Goal: one of 12 films that contain nitrogen with a minimum direct gap of 1.5 eV, within 0.2 eV. Candidates are calculated singly with PBEsol in GPAW.

From earlier calculations I already have the mean nearest-neighbour distance for every candidate:

```
candidate        crystal structure                    film  mean nearest-neighbour distance (Å)
In4SbPN2(100)                    –  8 Å, Sb at the surface                                 2.24
KCSN(010)                     Pbcm                   6.6 Å                                 1.68
Al5P3N2(110)                     –  10 Å, N at the surface                                 2.11
NaNO2(100)                    Imm2                   7.1 Å                                 1.54
Al2PN(11-20)                   R3m                  10.3 Å                                 1.99
ZnSnN2(11-20)                 P3m1                   6.8 Å                                 1.97
CsCNO(100)                    Pnma                   3.9 Å                                 1.64
Ge3N4(0001)                      –   8 Å, N at the surface                                 1.81
Ge15P2N18(0001)                  –   8 Å, P at the surface                                 1.84
Al3AsN2(11-20)                P3m1                   6.5 Å                                 1.95
ZnCdNCl(11-20)                 R3m                   3.5 Å                                 2.05
Ge2SiN4(010)                P2_1/m                   6.1 Å                                 1.74
```

The choice follows what earlier results show for films that contain nitrogen, namely that the minimum direct gap tends to fall as the mean nearest-neighbour distance rises.

For NaNO2(100), the first candidate, the minimum direct gap comes out as 2.6 eV. Above the target. A crystal with a larger mean nearest-neighbour distance comes next, Ge2SiN4(010) with 1.74 Å, giving 1.4 eV. The result lies within the tolerance, so this crystal is the one sought.